Here we're looking for the biaxial strain in the (0001) plane that gives Ga2TeSe (P3m1) a density of 5.19 g/cm³, within 0.01 g/cm³. The calculations are done with PBE+D3(BJ) in ABINIT. Keep in mind that the choices are -0.8, 0, +0.8 and +1.6 %. We can't do a run at any other setting.

At 0 %, the result is 5.30 g/cm³. The value so far is too high, and we know that stretching a crystal usually lowers its density. That points us to +0.8 %, which gives 5.24 g/cm³.

A linear estimate based on the last two runs says about +1.47 %. The nearest setting we have is +1.6 %, giving 5.19 g/cm³. That's within the tolerance of the target, so we can stop here.